Here we search 11 crystals that contain oxygen for an elastic constant C13 of 19.5 GPa, to within 4.0 GPa. Each candidate is calculated in turn with LDA, using the unnamed plane-wave code. Each candidate's formation energy is available from earlier work, summarised here:

```
candidate,formation energy (eV/atom)
YAl3O6 (R3),-3.4783
Na2Li2TaNb3O12 (R3),-2.8654
CaWO4 (I4_1/a),-2.9662
Sr2TiNbO6 (P4/mmm),-3.3972
NbAlSiGeO8 (I-4m2),-2.7187
ScAlO3 (R-3),-3.6132
CsRb2TaO8 (I-42m),-1.7166
Sc2CdSnO6 (P-6m2),-2.5108
LiNO3 (R-3c),-1.3454
NaLiTaNbO6 (R3),-2.8988
LaYAl2O6 (P4/mmm),-3.6633
```

For crystals that contain oxygen, earlier data suggest the formation energy and the elastic constant C13 mostly move in opposite directions: a higher formation energy usually means a lower elastic constant C13. This steers the search.

1. For the first candidate, ScAlO3, the calculated elastic constant C13 is 132.8 GPa.
2. Above target. Next is CsRb2TaO8, chosen for its higher formation energy (−1.7166 eV/atom), and it gives 17.5 GPa.

This crystal meets the target, so the search is done.